We look for the pressure at which TiMoN2 (P6_3/mmc) has a lattice parameter c of 11.05 Å, within 0.01 Å. The runs use PBEsol in the unnamed plane-wave code. We can only run the calculations at 0, 4, 8, 12 and 16 GPa.

First run: 0 GPa, giving 11.08 Å. The value so far is too high. Since pressure usually shortens the lattice parameters, the next setting is 4 GPa. It gives 11.05 Å. The result meets the tolerance. We stop here.